The task in this entry is to find, among 15 crystals that contain arsenic, one whose minimum optical phonon frequency is 117 cm⁻¹ within 3 cm⁻¹. Each candidate is calculated separately with PBEsol in GPAW.

From earlier calculations, the candidates have the bulk moduli shown here.

```
candidate              bulk modulus (GPa)
In3SbAsP (Cm)                        55.0
MgHgPb2As4 (I-4)                     47.9
Ga2InSbAs2 (I-4m2)                   59.0
NbFeAs (half-Heusler)               207.5
BaHgAsF (P4/nmm)                     50.3
Al3InAs4 (P-43m)                     68.3
ScAlAs2 (P-4m2)                      63.8
BaMg2As2 (P-3m1)                     48.9
Al2GaAs3 (I-4m2)                     71.9
AlBAs2 (P-4m2)                       96.0
NaTiAs (P4/nmm)                      45.1
Al4SbAs3 (Pmm2)                      66.8
GaInAs2 (P3m1)                       61.8
Rb2Ca2SbAs (P4mm)                    20.7
AlGaSbAs (I2_12_12_1)                62.0
```

Among crystals that contain arsenic, a higher bulk modulus has mostly gone with a higher minimum optical phonon frequency in earlier results. I let this guide which candidate to try. A first calculation, for Rb2Ca2SbAs, gives a minimum optical phonon frequency of 42 cm⁻¹. The value falls short of the target. Next comes Al2GaAs3, with a higher bulk modulus of 71.9 GPa, and it gives 77 cm⁻¹. Too low. I therefore pick AlBAs2, whose bulk modulus is higher at 96.0 GPa, and obtain 115 cm⁻¹. So this is the crystal the search was meant to find.